Adjusting share of Cu replaced by Zn to reach a target maximum gap near the Fermi level in CuBS2 (I-42d)

At which share of Cu replaced by Zn does the maximum gap near the Fermi level of CuBS2 (I-42d) reach 1.756 eV, within 0.010 eV? Calculations with r2SCAN in the unnamed plane-wave code answer the question. Calculations are available only at 0, 6.25, 10 and 25 %.

The calculation at 0 %, the first in the series, gives 1.952 eV. At the first setting, which lies at the edge of the range, the value was too high. The search continues on the only side left, with 6.25 %, and the result is 1.896 eV.

The last two runs, joined by a straight line, point to about 21.9 %. The nearest setting on offer is 25 %. It gives 1.761 eV. This meets the target of 1.756 eV within the tolerance, which ends the search.